We seek the pressure at which In2Se3 (R3m) has a volume per atom of 26.83 Å³, to within 0.05 Å³. The answer comes from r2SCAN+D3(BJ) calculations run in VASP. Runs can be carried out at 0, 0.5, 1 and 1.5 GPa, and at no other setting.

At 0 GPa, the first calculation gives 27.52 Å³. The value so far is too high. It is known that pressure lowers the volume per atom. The next run therefore uses 0.5 GPa, which gives 27.17 Å³.

Fitting a straight line through the last two runs suggests about 0.99 GPa. At 1 GPa, the nearest available setting, the value is 26.85 Å³. This meets the target of 26.83 Å³ within the tolerance. Three runs were needed in total.